# Searching crystals of space group Cmcm for a desired volume per atom

We searched 10 crystals of space group Cmcm for a volume per atom of 18.946 Å³ (within 0.600 Å³). The volume per atom of each candidate was computed in turn with PET-OMAD-S in UPET.

The mean atomic mass is already known for every candidate and is listed below.

| candidate | mean atomic mass (u) |
|---|---|
| BaPd | 122 |
| Na2CrO4 | 23 |
| Co2NiSi6 | 38 |
| Cu2AuPdSn2 | 111 |
| RbAg2I3 | 114 |
| CuAgS | 68 |
| MoSi2 | 51 |
| ScSi2 | 34 |
| RbAuO2 | 79 |
| Ca2InN | 52 |

In earlier results for crystals of space group Cmcm, candidates with a higher mean atomic mass mostly also had a larger volume per atom, so we let the mean atomic mass steer the search.

The search starts with Ca2InN, which gives 21.395 Å³. Since the value is too high, the next candidate should have a lower mean atomic mass. We chose Co2NiSi6, with 38 u, and found 12.587 Å³. Following a straight line through the previous two results, the target lies at a mean atomic mass of about 48 u. We therefore take MoSi2, whose mean atomic mass of 51 u is closest among the rest, and obtain 13.400 Å³. In short, the search comes up empty. Judging by the results so far and the rule we followed, the wanted crystal should have a mean atomic mass between 51 u and 52 u, but the candidates not yet computed all lie outside this range. The closest value we obtained was 21.395 Å³, for Ca2InN.